For Nb2MoO8 (Cmm2), the biaxial strain in the (001) plane is sought at which the effective hole mass equals 2.29 mₑ within 0.01 mₑ. The search uses SCAN as implemented in VASP 6.6.1. Each structure had already been relaxed with HSE06, and these calculations were performed on the resulting geometries. Calculations can be run only at the following settings: 0, +1, +2 and +3 %.

At 0 %, the starting point, the result is 2.24 mₑ.

Next is +1 %, which gives 2.29 mₑ. It was chosen because the first run, at an extreme of the range, gave a value below the target, so only one side of the range was left to search.

This is within tolerance of the target, so the search ends here.